**Density of Ga4As3P (Cm) as a function of biaxial strain in the (001) plane**

At which biaxial strain in the (001) plane does the density of Ga4As3P (Cm) reach 5.076 g/cm³, within 0.010 g/cm³? Calculations with r2SCAN+D3(BJ) in GPAW 26.7.0 are used to find out. For this, the options are -3, -2, -1 and 0 %, with nothing outside that list.

At -2 %, the first result is 5.180 g/cm³. 0 % comes next, because the value is too high and stretching a crystal usually lowers its density. This run gives 5.049 g/cm³. Since the target falls between the results at -2 % and 0 %, we try -1 %, which lies in between. The result is 5.113 g/cm³. No setting hits the target. -1 % and 0 % are neighbouring settings whose results bracket 5.076 g/cm³, but neither is within tolerance. The closer one is 0 %, at 5.049 g/cm³, and a straight line between the two results crosses 5.076 g/cm³ at about -0.4 %.